We search 11 crystals of space group Cm for a Young's modulus of 715.60 GPa, within 9.00 GPa, and calculate the Young's modulus for one candidate at a time with PET-MAD-S 1.6 in UPET. The table below lists the volume per atom for each candidate, taken from earlier calculations.

<table>
<tr><th>candidate</th><th>volume per atom (Å³)</th></tr>
<tr><td>Ga5SbAs4</td><td>23.9</td></tr>
<tr><td>B8PN7</td><td>6.5</td></tr>
<tr><td>Zn3Al3SbAs2Se3</td><td>23.9</td></tr>
<tr><td>Ge2SnC3</td><td>13.3</td></tr>
<tr><td>Al4Ga3As6P</td><td>22.5</td></tr>
<tr><td>Nb3VN5</td><td>10.8</td></tr>
<tr><td>Ta5NbC3</td><td>13.9</td></tr>
<tr><td>ScHfVW2Mo</td><td>17.7</td></tr>
<tr><td>Al2GaIn3As3N3</td><td>18.9</td></tr>
<tr><td>AlGaS3</td><td>19.1</td></tr>
<tr><td>Zr4Ti2NbMoSi8</td><td>16.1</td></tr>
</table>

Earlier results show a trend for crystals of space group Cm. When their volume per atom is larger, their Young's modulus is mostly lower, so I let this guide the choice.

The first candidate is Nb3VN5, and its Young's modulus is 332.28 GPa. Since the last value is too low, the next candidate is B8PN7, with a smaller volume per atom of 6.5 Å³. We obtain 720.68 GPa. The result falls within the tolerance, so this is the crystal the search is after.